**Finding the strain along [1-100] under uniaxial stress that gives Al2SbAs (P3m1) the wanted mean nearest-neighbour distance**

This part concerns Al2SbAs (P3m1). Using PBE+D3 calculations in SIESTA 5.4.2, I search for the strain along [1-100] under uniaxial stress at which its mean nearest-neighbour distance is 2.5565 Å, give or take 0.0004 Å. I have set up calculations at -1, 0, +1 and +2 % only. Settings between these values are not possible.

I started at 0 %, which gives 2.5547 Å. The value so far was too low. Since stretching a crystal usually moves its atoms apart, I moved to +1 %, on the side this points to, and obtained 2.5567 Å. That is close enough to the target of 2.5565 Å, and the search ends here. An interpolation between the runs places the setting for exactly 2.5565 Å near +0.90 %.